**A search among crystals of space group Pna2_1 for a given volume per atom**

Using PBEsol in VASP, we calculate the volume per atom of 14 crystals of space group Pna2_1 one by one until one reaches 11.90 Å³ within 0.70 Å³. We start from the mean atomic mass, which the table gives for each candidate.

| candidate | mean atomic mass (u) |
|---|---|
| SiO2 | 20 |
| GaCuO2 | 41 |
| MgSiSb2 | 74 |
| LiAlSe2 | 48 |
| CdP2 | 58 |
| MgSnN2 | 43 |
| InAlN2 | 42 |
| LiAlO2 | 16 |
| AlCuO2 | 31 |
| MgCl2 | 32 |
| MgSiAs2 | 51 |
| MgGeN2 | 31 |
| LiNbO3 | 30 |
| MgSiN2 | 20 |

The choice follows a trend in earlier results for crystals of space group Pna2_1: a higher mean atomic mass usually comes with a larger volume per atom.

The first candidate is MgSnN2, and its volume per atom comes out as 13.92 Å³. Too high. The next candidate, GaCuO2, has a lower mean atomic mass (41 u) and yields 11.66 Å³. With this result the search finds its crystal and stops after two runs.